One candidate at a time, the effective hole mass of 10 crystals of four elements is calculated with PBE in SIESTA until one lies within 0.1 mₑ of 1.6 mₑ. Relaxation of the crystal structures had been done beforehand with LDA.

Listed below is the minimum direct gap of every candidate, as obtained in earlier calculations.

| candidate | minimum direct gap (eV) |
|---|---|
| ScAl2GaN4 (P3m1) | 3.03 |
| Cs2LiLuCl6 (R-3m) | 5.18 |
| YSc3InN5 (Cm) | 1.31 |
| Sr2TiSnO6 (P4mm) | 3.34 |
| Zn5CdHg2Te8 (Pm) | 0.83 |
| YScInN3 (C2/m) | 1.02 |
| Sc2AlIn3N6 (C2/m) | 2.69 |
| AlIn4As2P3 (R3m) | 0.76 |
| Ge2SnTe2Se (P3m1) | 0.33 |
| ZrSnPb2O6 (R3m) | 3.01 |

The choice draws on earlier results for crystals of four elements: those with a larger minimum direct gap mostly show a larger effective hole mass. The first candidate is YScInN3, with an effective hole mass of 0.4 mₑ. Since the result is below the target, the next candidate has a larger minimum direct gap. The choice is Cs2LiLuCl6 (5.18 eV), which gives 1.6 mₑ. Thus the crystal being looked for is found after two runs.